## Biaxial strain in the (001) plane and the density of BPO4 (I-4)

At which biaxial strain in the (001) plane does the density of BPO4 (I-4) reach 2.676 g/cm³, within 0.004 g/cm³? Calculations with MACE-MPA-0+D3(BJ) in MACE 0.3.16 answer this. The calculations can be done at 0, +0.75, +1.5 and +2.25 % only.

We start at 0 %. The result is 2.761 g/cm³. The value so far is too high. It is known that stretching a crystal usually lowers its density. The next run therefore used +1.5 % and gave 2.703 g/cm³. Drawing a straight line through the last two results gives about +2.20 %. The run at +2.25 %, the nearest setting, yields 2.675 g/cm³. This matches the target within the tolerance, so the search ends after three runs.

The table below lists all runs in the order they were made.

```
strain (%)  density (g/cm³)
0                     2.761
1.5                   2.703
2.25                  2.675
```